Effective electron mass of crystals of space group R3: locating a target value

Problem: which of 9 crystals of space group R3 has an effective electron mass of 0.878 mₑ, within 0.040 mₑ? The effective electron mass is calculated with LDA in SIESTA 5.4.2, one candidate at a time. The structures used here are those relaxed with PBE.

Previous calculations provide the minimum direct gap of all candidates. They are collected in the following table.

```json
[
  {"candidate": "NaLiTaNbO6", "minimum direct gap (eV)": 3.08},
  {"candidate": "Na2TaNbO6", "minimum direct gap (eV)": 2.54},
  {"candidate": "Li2TaAsO6", "minimum direct gap (eV)": 2.96},
  {"candidate": "ZnCdSn2O6", "minimum direct gap (eV)": 1.06},
  {"candidate": "NaLiNb2O6", "minimum direct gap (eV)": 3.12},
  {"candidate": "KLiTaNbO6", "minimum direct gap (eV)": 2.42},
  {"candidate": "TaNbH2O6", "minimum direct gap (eV)": 2.85},
  {"candidate": "Ga3In3WO12", "minimum direct gap (eV)": 1.97},
  {"candidate": "TaNbAg2O6", "minimum direct gap (eV)": 1.95}
]
```

Within crystals of space group R3, earlier results show that candidates with a larger minimum direct gap mostly have a larger effective electron mass. The next candidate is chosen accordingly.

First candidate: Li2TaAsO6, with 0.748 mₑ. To raise the result, NaLiNb2O6 is taken next, with a larger minimum direct gap of 3.12 eV. It gives 1.411 mₑ. Fitting a straight line to the last two results gives a minimum direct gap of roughly 2.99 eV. Of those left, NaLiTaNbO6 (3.08 eV) is nearest, and its value is 1.310 mₑ. The search ends without a match. From the results so far and the rule that guided the search, the wanted crystal should have a minimum direct gap between 2.96 eV and 3.08 eV, but none of the untried candidates falls in that interval. The closest result was that of Li2TaAsO6, at 0.748 mₑ.